Using PBEsol in the unnamed code, we calculate the formation energy of 9 crystals that contain aluminium one by one until one comes within 0.04 eV/atom of −1.27 eV/atom. Earlier calculations give the volume per atom for each candidate:

\begin{tabular}{lrr}
\hline
candidate & structure & volume per atom (Å³) \\
\hline
Al5NiRu & R3m & 14.4 \\
Th2Al & I4/mcm & 27.0 \\
Sc3Al2BN6 & C2/m & 10.4 \\
Al3InB2P6 & Cm & 17.8 \\
Al2SiGeO7 & Cm & 10.5 \\
AlGa3GeSb2Te & Cm & 27.6 \\
AlTlCu2SeS3 & P1 & 20.6 \\
Al2Pt9Ge & P4/mmm & 14.7 \\
Al5InSbAs4P & Cm & 24.1 \\
\hline
\end{tabular}

Among crystals that contain aluminium, a larger volume per atom has mostly gone together with a higher formation energy in earlier results, which helps guide the choice here.

The first candidate is Al3InB2P6, and its formation energy comes out as −0.27 eV/atom. To bring the value down, we choose a crystal with a smaller volume per atom, namely Sc3Al2BN6 (10.4 Å³). The result is −1.28 eV/atom. This crystal meets the target of −1.27 eV/atom within the tolerance, and the search ends.